This search concerns Cr2O3 (R-3c): which biaxial strain in the (10-10) plane brings its in-plane stress to -3.451 GPa, within 0.800 GPa? Each run is a calculation with r2SCAN in VASP. Only the settings -2, -1, +1 and +2 % are available for runs.

A first run is made at +1 %. It gives 3.837 GPa.

The value obtained is too high. Physically, more stretching needs more tensile stress. The search accordingly proceeds to -1 %, with a result of -3.905 GPa.

This is within the tolerance, and the search ends here.